Selecting among sheets that contain iodine by energy above the bulk

Among 12 sheets that contain iodine, we look for one with an energy above the bulk of 0.328 J/m², to within 0.005 J/m². Candidates are calculated one after another with MACE-MPA-0+D3(BJ) in MACE 0.3.16. Previous calculations supply the mean nearest-neighbour distance for all candidates. They are collected in the following table.

| candidate | form | mean nearest-neighbour distance (Å) |
|---|---|---|
| MnPbI2Cl2 | 2 layers | 2.75 |
| PbI2 | 3 layers | 3.25 |
| InAgI4 | 2 layers | 2.93 |
| CdI2 | single layer | 3.01 |
| BiSbI6 | single layer | 3.05 |
| CaMg2I6 | 2 layers | 2.95 |
| AgI | 2 layers | 2.90 |
| ZrTiI2N2 | single layer | 2.34 |
| Mg4I5Br3 | 2 layers | 2.79 |
| Y2GeI2 | 2 layers | 2.98 |
| MgI2 | 2 layers | 2.92 |
| SI2O6 | single layer | 1.72 |

The choice of candidate rests on a trend from earlier results for sheets that contain iodine. Those with a larger mean nearest-neighbour distance mostly show a lower energy above the bulk.

The calculation for CdI2, the first candidate, gives 0.218 J/m².

Too low, so we move to a smaller mean nearest-neighbour distance. For ZrTiI2N2, with 2.34 Å, the result is 0.299 J/m².

This is too low, so the next candidate has a smaller mean nearest-neighbour distance: SI2O6, at 1.72 Å. It gives 0.331 J/m².

The match is within the tolerance, so the search over crystals is complete.